# Searching crystals that contain antimony for a target shear modulus

Among 16 crystals that contain antimony, we searched for one with a shear modulus of 43 GPa, within 3 GPa, calculating the shear modulus with SevenNet-0 in SevenNet for one candidate at a time.

Values of the volume per atom from earlier calculations were available for all candidates and are given below.

| candidate | structure | volume per atom (Å³) |
|---|---|---|
| PbSbAsO6 | P312 | 14.298 |
| In5Sb3P2 | I-4m2 | 32.302 |
| Al3GaSbAs2P | Pm | 24.096 |
| Sb2SeO2 | I4/mmm | 17.287 |
| AlIn2SbAs2 | Imm2 | 29.633 |
| Mg2Sb | antifluorite | 27.161 |
| MgSb2O6 | P-42_1m | 11.993 |
| Ga2SbP | P-4m2 | 24.755 |
| K4AgAuBiSb | Cm | 35.510 |
| Bi4SbIO4 | C2/m | 21.860 |
| Mn2NiCuBiSb | Pmm2 | 19.074 |
| In3SbAs2 | Cm | 31.824 |
| HgSbTe2 | P-6m2 | 37.921 |
| GaSbO4 | P3_121 | 16.144 |
| MnNi2Sb | P6_3/mmc | 14.741 |
| K2TaSbO6 | Fm-3m | 13.033 |

Candidates were chosen according to earlier findings for crystals that contain antimony, in which a larger volume per atom mostly accompanied a lower shear modulus. The calculation for In5Sb3P2, the first candidate, yielded 13 GPa. To raise the result, we selected Al3GaSbAs2P, whose volume per atom of 24.096 Å³ was smaller, and obtained 27 GPa. Drawing a straight line through the last two results gave an estimated volume per atom of about 14.718 Å³. The closest remaining candidate was MnNi2Sb, with 14.741 Å³, which gave 5 GPa. Against the expected tendency, MnNi2Sb gave a value further from the target. The volume per atom was therefore not the only factor, and the search went on. Since the value fell short of the target, the next candidate was chosen with a smaller volume per atom. The calculation for MgSb2O6 (11.993 Å³) yielded 74 GPa. A straight line through the last two results placed the target at a volume per atom of about 13.228 Å³. Of the remaining candidates, K2TaSbO6 came closest, with 13.033 Å³, and gave 106 GPa. Contrary to the guiding tendency, the result for K2TaSbO6 moved away from the target. Factors other than the volume per atom evidently played a role, and the search continued. As the result was too high, PbSbAsO6 followed, with a larger volume per atom of 14.298 Å³. It gave 41 GPa. This crystal was therefore identified as the one sought, and the search ended after six runs.